To find which of 11 crystals of space group Cm has a longitudinal speed of sound of 4.465 km/s within 0.100 km/s, calculations with PET-MAD-S 1.6+D3(BJ) in UPET were carried out candidate by candidate.

The volume per atom of each candidate, as known from earlier calculations, is listed in the following table.

| candidate | volume per atom (Å³) |
|---|---|
| AlIn2As2P | 25.2 |
| AlGaIn3Sb5 | 32.0 |
| In3AsP2 | 26.2 |
| Sc4AlGa2InN8 | 10.5 |
| Ga4SbAs2P | 23.2 |
| Al2B3As4P | 16.3 |
| YGaIn2N4 | 15.0 |
| Sc2AlIn3N6 | 14.2 |
| Al4In3As2P5 | 22.9 |
| Al3AsP2 | 21.0 |
| In4SbAs2P | 28.8 |

Among crystals of space group Cm, a larger volume per atom has been found in earlier results to go mostly with a lower longitudinal speed of sound, and the choice of candidates was guided accordingly.

First, Sc2AlIn3N6 was calculated, yielding a longitudinal speed of sound of 6.530 km/s.

This result is too high, so a candidate with a larger volume per atom was taken next: Al4In3As2P5, with a volume per atom of 22.9 Å³. It gave 5.580 km/s.

The target having been exceeded, In4SbAs2P was chosen for its larger volume per atom of 28.8 Å³. Its calculation gave 4.008 km/s.

A straight line through the last two results places the target at a volume per atom of about 27.1 Å³. Of the remaining candidates, In3AsP2 comes nearest (26.2 Å³), and it gave 4.482 km/s.

The result matches the target of 4.465 km/s, and the search among the crystals was ended.